I was looking for one among 11 films with (11-20) faces that contain arsenic with an electron affinity of 3.50 eV, to within 0.04 eV. Each candidate was calculated in turn in GPAW 26.7.0 using HSE06@PBE. All structures had been relaxed with PBEsol first, and the calculations here were done on those. I started from the band gap values that earlier calculations had produced for the candidates:

| candidate | crystal structure | film | band gap (eV) |
|---|---|---|---|
| Al2GaAs3(11-20) | P3m1 | 6.0 Å | 0.859 |
| Ga2In2Sb3As(11-20) | – | 9 Å, As at the surface | 1.500 |
| AlGaSbAs(11-20) | – | 8 Å, Sb at the surface | 1.035 |
| AlInAsP(11-20) | R3m | 16.3 Å | 1.520 |
| SrZnCdAs2(11-20) | P3m1 | 4.3 Å | 1.668 |
| Al2SbAs(11-20) | P3m1 | 4.2 Å | 2.334 |
| MgCd2AsP(11-20) | P3m1 | 4.2 Å | 1.515 |
| AlGaInAs3(11-20) | P3m1 | 4.1 Å | 2.341 |
| Al2Ga4SbAsP4(11-20) | – | 8 Å, As at the surface | 1.582 |
| Al3SbAs2(11-20) | P3m1 | 10.3 Å | 1.103 |
| Al2GaAsP2(11-20) | P3m1 | 3.9 Å | 2.726 |

Among films with (11-20) faces that contain arsenic, earlier results showed band gap and electron affinity mostly moving in opposite directions: a larger band gap usually meant a smaller electron affinity. This guided the choice.

The first candidate was Al2Ga4SbAsP4(11-20), and its electron affinity came out as 3.94 eV. The result was above the target, so the next candidate needed a larger band gap. I chose AlGaInAs3(11-20) (2.341 eV), which gave 3.37 eV. The last two points, on a straight line, pointed to a band gap of about 2.168 eV. Among the remaining crystals, Al2SbAs(11-20) with 2.334 eV was closest. It gave 3.49 eV. The result was within the tolerance, so the search among the crystals ended here after three runs.